## Finding the pressure that gives TaCrAlC (P-3m1) a target volume per atom

Here I determine, with PBEsol calculations in GPAW 26.7.0, the pressure at which TaCrAlC (P-3m1) has a volume per atom of 12.558 Å³ within 0.050 Å³. Runs were possible only at 0, 5, 10, 15 and 20 GPa, so the answer is limited to these settings.

I start at 15 GPa, which gives 11.778 Å³. So far the result is too low, and pressure lowers the volume per atom. I therefore tried 5 GPa next and got 12.273 Å³. From a straight line through the last two points, the target should lie at about -0.8 GPa. The closest setting I can use is 0 GPa, and it gives 12.567 Å³. With this, the search is done. The result is within the tolerance, and it took three runs.